# Finding the biaxial strain in the (001) plane that gives Zr2Ti3N5 (I4/mmm) a target density

At which biaxial strain in the (001) plane does the density of Zr2Ti3N5 (I4/mmm) reach 6.07 g/cm³, within 0.01 g/cm³? You answer this with RPBE calculations in VASP 6.6.1. Only the settings -1.5, -0.75, 0, +0.75 and +1.5 % are available for runs.

The search begins at −1.5 %, which gives 6.14 g/cm³. The current value is too high. From physics we know that stretching a crystal usually lowers its density, so 0 % is the sensible next choice. It yields 6.00 g/cm³.

A straight line through the last two runs reaches the target at about −0.75 %. The nearest available setting is −0.75 %, which gives 6.07 g/cm³. With 6.07 g/cm³ at −0.75 %, the target is met, and the search ends after three runs.